**Locating the strain along [100] under uniaxial stress that yields a desired band gap for LaLuO3 (C2/m)**

Using VASP with r2SCAN, we search for the strain along [100] under uniaxial stress that brings the band gap of LaLuO3 (C2/m) to 4.250 eV within 0.005 eV. No setting other than -1, 0, +1 and +2 % can be sampled.

Starting from 0 %, the calculation gives 4.276 eV. With the result above the target and only one point available, a run at +2 % tests the direction. It returns 4.218 eV. Linear estimation from the two latest runs gives about +0.9 %. The nearest available setting is +1 %, which returns 4.249 eV. The result is close enough to the target of 4.250 eV, so no further runs are needed.